# Locating the strain along [1-100] under uniaxial stress at which W4SeS7 (P3m1) attains a given volume per atom

The aim was to find the strain along [1-100] under uniaxial stress for which W4SeS7 (P3m1) has a volume per atom of 17.35 Å³, to a tolerance of 0.01 Å³. Calculations were carried out with GFN1-xTB in tblite. Runs are available at 0, +0.8, +1.6 and +2.4 % and at no other settings.

An initial calculation at 0 % returned 17.25 Å³.

The current result was too low, and given that stretching a crystal usually gives it more volume, the appropriate next setting was +0.8 %. This run returned 17.35 Å³. The result is within the tolerance, and no further runs were needed. In total the search took two runs.